**Finding the thickness of a film with (11-20) faces that gives Li2BrCl (P3m1) a target minimum direct gap**

The question is which thickness of a film with (11-20) faces brings the minimum direct gap of Li2BrCl (P3m1) to 5.122 eV within 0.020 eV. I calculate this with PBEsol in GPAW 26.7.0. The available settings are 4, 8, 12 and 16 Å, and I have no runs between them.

My first run is at 8 Å and yields 5.263 eV.

The result lies above the target, but the direction is not yet clear from one run, so I try 16 Å. That gives 5.125 eV.

It meets the target of 5.122 eV within the tolerance, so I made no further runs.